There are 15 crystals that contain aluminium to choose from. We look for one with a formation energy of −1.47 eV/atom, within 0.10 eV/atom. The formation energy is calculated with PBEsol+D3 in GPAW, one candidate at a time.

For each candidate, the mean nearest-neighbour distance is already known from previous calculations. The table collects them.

```
candidate    structure  mean nearest-neighbour distance (Å)
Al3InO6             R3                                1.897
Al3AsP2             Cm                                2.374
AlIn3O6             R3                                1.991
AlGa2P3             Cc                                2.356
Al2Ga4As3P3         P1                                2.379
SrAl2Bi2      P6_3/mmc                                2.804
ZnAlGaSe4          I-4                                2.404
Al2O3             R-3c                                1.862
Al2Ga4As5P          P1                                2.412
Al6AsP5           P3m1                                2.370
AlIn2AsP2         Imm2                                2.426
AlGaAsP            R3m                                2.381
Al2TeSe           P3m1                                2.538
AlGa2As3            Cc                                2.445
AlGaCl6             C2                                2.326
```

Earlier results for crystals that contain aluminium show a trend. Those with a larger mean nearest-neighbour distance mostly have a higher formation energy. We use this to choose the next candidate.

AlGa2As3 is calculated first. Its formation energy is −0.34 eV/atom. Too high. We move to a smaller mean nearest-neighbour distance and choose AlIn3O6 (1.991 Å). The result is −2.02 eV/atom. The result is below the target. The next candidate should have a larger mean nearest-neighbour distance. We take AlGaCl6, whose mean nearest-neighbour distance is 2.326 Å. It gives −1.47 eV/atom. The value agrees with −1.47 eV/atom within the tolerance. So this crystal is the one we wanted.